The question addressed here is which of 15 crystals that contain iron has a Fermi velocity of 2.352 ×10⁵ m/s, within 0.060 ×10⁵ m/s. The Fermi velocity is calculated with TPSS in VASP 6.6.1 for one candidate at a time. Structural relaxation had been performed earlier with PBEsol, and the resulting crystal structures were used as they were.

The table below lists the candidates together with their mean atomic mass, which is already known.

| candidate | structure | mean atomic mass (u) |
|---|---|---|
| FeNi | WC type | 57 |
| FePd3 | Cu3Au type | 94 |
| Nb2CrFe | P4/mmm | 73 |
| FeCo | WC type | 57 |
| Fe2CoPd | Cmmm | 69 |
| FePd | NiAs type | 81 |
| InFeCo2 | Heusler | 72 |
| Mn2FePd | P4/mmm | 68 |
| Fe2CoNi | P4/mmm | 57 |
| Fe2CoPt | Cmmm | 91 |
| Fe2GeP | P-6m2 | 54 |
| MnFeNiPt | Pmmm | 91 |
| FeCo3 | Pmm2 | 58 |
| Fe2CoNi | Pmmm | 57 |
| Mn2FeCo | P4/mmm | 56 |

Earlier results for crystals that contain iron show that those with a higher mean atomic mass mostly have a higher Fermi velocity, and this trend guides the choice of candidates.

Starting with Fe2CoPt, the calculation gives a Fermi velocity of 3.121 ×10⁵ m/s.

The result lies above the target, so the next candidate should have a lower mean atomic mass. This is FePd, whose mean atomic mass is 81 u, and it yields 3.768 ×10⁵ m/s.

With FePd, the result moves away from the target rather than towards it, indicating that the mean atomic mass is not the whole story. The search continues with the remaining candidates. Because the value exceeds the target, FeCo3 is tried next, since its mean atomic mass of 58 u is lower. It returns 2.344 ×10⁵ m/s.

This crystal thus meets the target of 2.352 ×10⁵ m/s, which concludes the search.